A target formation energy among crystals that contain oxygen

The task: find one of 12 crystals that contain oxygen whose formation energy is −1.1469 eV/atom, within 0.0600 eV/atom. We calculate candidates one by one with LDA in CP2K 2026.2. The mean atomic mass needs no new calculation. The table shows it for each candidate.

```
candidate	structure	mean atomic mass (u)
CaLaScO4	I4mm	41.13
In4O3	P2_1/m	72.47
Al2SiPbO6	P-3m1	38.52
Mg4ZnCdO6	P2/m	30.92
CuScO2	P-6m2	35.12
TiMnO3	R3c	30.16
Al2GaInO6	P-6m2	33.45
BPO4	I-4	17.63
TiSnPb2O6	I4mm	67.70
Ga2O3	C2/m	37.49
ZnCdO2	P4/mmm	52.45
VInPb2O6	Pmm2	67.62
```

The choice follows a trend from earlier results for crystals that contain oxygen: a higher mean atomic mass mostly comes with a higher formation energy.

1. Al2SiPbO6 goes first. It gives −2.3318 eV/atom.
2. We need a higher value, so we move to a higher mean atomic mass. In4O3 has 72.47 u and gives −1.1240 eV/atom.

This crystal meets the target. No further calculation is needed.